## Crystals that contain tin screened for a target mean nearest-neighbour distance

We search 13 crystals that contain tin for a mean nearest-neighbour distance of 1.856 Å, within 0.040 Å. Each candidate needs its own calculation. These use MACE-MPA-0 in MACE 0.3.16.

Each candidate comes with a known mean atomic mass. Here are the values.

```json
[
  {"candidate": "Ge3SnTe2Se2 (C2/m)", "mean atomic mass (u)": 93.72},
  {"candidate": "SiSn (zinc blende)", "mean atomic mass (u)": 73.40},
  {"candidate": "BaSn2PbO6 (Imm2)", "mean atomic mass (u)": 67.79},
  {"candidate": "ZrSiGeSnO8 (Imm2)", "mean atomic mass (u)": 36.55},
  {"candidate": "Zr2Sn2SeS7 (Cm)", "mean atomic mass (u)": 60.27},
  {"candidate": "GeSnTeS (R3m)", "mean atomic mass (u)": 87.75},
  {"candidate": "Si7Sn3 (R3m)", "mean atomic mass (u)": 55.27},
  {"candidate": "Zr2NiPtSn2 (R3m)", "mean atomic mass (u)": 112.27},
  {"candidate": "KLaZrSnO6 (I-4)", "mean atomic mass (u)": 48.39},
  {"candidate": "Ni2SnBi (P-3m1)", "mean atomic mass (u)": 111.27},
  {"candidate": "Cu3Ag3Sn2 (P4mm)", "mean atomic mass (u)": 93.96},
  {"candidate": "Hf2SiSnO8 (I-4m2)", "mean atomic mass (u)": 52.65},
  {"candidate": "SiGe2SnS5 (Cm)", "mean atomic mass (u)": 50.26}
]
```

Earlier data on crystals that contain tin help here. In these, the mean nearest-neighbour distance is mostly larger where the mean atomic mass is higher. This tells us which candidate to try. The first calculation is for Ni2SnBi. It gives 2.624 Å. The result is above the target. The next candidate should have a lower mean atomic mass. We take Hf2SiSnO8, whose mean atomic mass is 52.65 u. It gives 1.855 Å. The value agrees with 1.856 Å within the tolerance. So this crystal is the one we wanted.